The aim is to find the biaxial strain in the (001) plane at which LaLuAl2O6 (I-42m) has a minimum direct gap of 3.94 eV to within 0.02 eV. Each run is a PBE+D4 calculation in CP2K 2026.2. Structure relaxation had been done beforehand with PBEsol. Calculations are available only at -2, -1, 0, +1 and +2 %.

The first run, at -2 %, gives 3.62 eV. Too low a value from the first run, made at the outermost setting, leaves one side to search. Running 0 % next yields 3.84 eV.

The last two runs, joined by a straight line, point to about +0.9 %. At +1 %, the nearest setting available, the result is 3.93 eV. The tolerance is met, and the search concludes.

All runs described above are listed below in the order they were made.

| strain (%) | minimum direct gap (eV) |
|---|---|
| -2 | 3.62 |
| 0 | 3.84 |
| 1 | 3.93 |